**Finding the pressure that gives ZrTiS4 (P-4m2) a chosen density**

Which pressure gives ZrTiS4 (P-4m2) a density of 4.308 g/cm³? A deviation of up to 0.030 g/cm³ is accepted. The density is calculated with r2SCAN in the unnamed plane-wave code. Runs are possible only at 0, 4, 8, 12 and 16 GPa.

At 0 GPa, the result is 3.777 g/cm³. The result is too low, and pressure raises the density. So 8 GPa is the next setting. It yields 4.066 g/cm³. A linear estimate from the last two points gives about 14.7 GPa. We run the closest available setting, 16 GPa, and get 4.298 g/cm³. That is within the tolerance, so no further run is needed. Total: three runs.